This section follows a search for the biaxial strain in the (0001) plane that gives Al3In5P4N4 (P3m1) a volume per atom of 18.244 Å³, within 0.030 Å³, the volume per atom being calculated with PET-OMAD-S+D3(BJ) in UPET 0.3.1. Runs are possible at no settings other than 0, +1, +2 and +3 %, so the question can be answered only to within the spacing of this set.

At 0 %, the starting point, the result is 17.814 Å³. It is known that stretching a crystal usually gives it more volume. With the current value too low, this fixes the side on which the search must continue, and the run with +2 % returned 18.245 Å³. That is close enough to 18.244 Å³, so no further run is needed.